At what biaxial strain in the (0001) plane does the strain normal to the plane of MnFe2Ge (R-3m) reach -1.085 %, to within 0.200 %? We answer this with calculations using SevenNet-0 in SevenNet 0.13.0. In this exercise the calculations can be carried out only at the settings -3, -1.5, +1.5 and +3 %, so the answer must be chosen from among these values.

A first calculation at -1.5 % yields 1.132 %. So far the value is too high. Since a crystal that is stretched in a plane usually gets thinner across it, the next setting should lie on the side that corrects this, and we therefore try +1.5 %, which gives -0.991 %. That is close enough to -1.085 % to meet the tolerance, and the search is therefore finished.